This search looks for the thickness of a film with (010) faces that brings the mean nearest-neighbour distance of CrSb2 (Pnnm) to 2.6717 Å within 0.0010 Å, using VASP 6.6.1 with PBEsol. The settings available for a run are 6.8, 10.1, 13.5 and 16.9 Å, and nothing in between.

We start at 6.8 Å and get 2.7170 Å. With the first run at the end of the range already too high, every remaining candidate lies on one side. The workflow picks 10.1 Å and obtains 2.6947 Å. That moved in the right direction, though not far enough. The next run is at 13.5 Å, further on, and gives 2.6760 Å. We keep going the same way, now to 16.9 Å, since the last step did not reach the target. The result is 2.6723 Å. Since the value is within the tolerance, the workflow stops at this point.